### Among crystals that contain calcium: which crystal has the maximum zone-centre phonon frequency without LO shift we need

Here we search 12 crystals that contain calcium for a maximum zone-centre phonon frequency without LO shift of 765.6 cm⁻¹. The tolerance is 50.0 cm⁻¹. We calculate one candidate after the other with r2SCAN+D3(BJ)-ATM in the unnamed plane-wave code.

We already know the mean nearest-neighbour distance of each candidate from earlier calculations:

| candidate | structure | mean nearest-neighbour distance (Å) |
|---|---|---|
| Ca2AsH3O6 | P-62m | 1.4416 |
| CaGaAsO | P6_3mc | 2.1204 |
| CaTe | rock salt | 3.1713 |
| SrCaHf2O6 | Cmmm | 2.1614 |
| CaCO3 | R-3c | 1.4987 |
| SrCaTi2O6 | I-42m | 2.0606 |
| CaTiO3 | P4mm | 1.9793 |
| Ca4Bi2O | I4/mmm | 2.6951 |
| SrCa2As2 | P-3m1 | 2.9768 |
| CaAlNO | Pmc2_1 | 1.9350 |
| CaCl2 | R-3m | 2.7439 |
| CaCdSn2P4 | I-4 | 2.5532 |

Among crystals that contain calcium, a larger mean nearest-neighbour distance mostly goes with a lower maximum zone-centre phonon frequency without LO shift, according to earlier results. That helps us pick the next candidate.

Our first calculation is for CaCl2. It gives 237.2 cm⁻¹.

This is too low, so we go to a crystal with a smaller mean nearest-neighbour distance. That is Ca4Bi2O, with 2.6951 Å. Its result is 327.6 cm⁻¹.

We are below the target. So we look for a smaller mean nearest-neighbour distance. CaCdSn2P4, at 2.5532 Å, gives 353.5 cm⁻¹.

Too low. The next candidate should have a smaller mean nearest-neighbour distance. We choose SrCaHf2O6, whose mean nearest-neighbour distance is 2.1614 Å, and get 798.1 cm⁻¹.

The search is over after four runs: this crystal is the one we were looking for.